We seek the share of Ca replaced by Pb at which the density of CaSe (rock salt) comes to 7.228 g/cm³, within 0.200 g/cm³. Each run is a calculation with vdW-DF-C09 in SIESTA 5.4.2. The available runs are limited to 0, 25, 50, 75 and 100 %.

Starting at 25 %, we obtain 5.048 g/cm³. The value falls short of the target. To learn the direction, we try 75 %, which gives 7.172 g/cm³. This meets the target of 7.228 g/cm³ within the tolerance. The search stops after two runs.